At which pressure does the lattice parameter c of La2ScAlO6 (P4/mmm) come to 7.7665 Å, within 0.0040 Å? This is answered with MACE-MPA-0 in MACE 0.3.16. Runs are available only at 0, 2, 4 and 6 GPa.

Starting at 0 GPa, the value is 7.8201 Å. So far the value is too high. It is known that pressure usually shortens the lattice parameters. The search therefore moves to 4 GPa, which gives 7.7646 Å. With this, the target is reached. Two runs were needed in total. Interpolation between the runs puts the exact value of 7.7665 Å at about 3.86 GPa.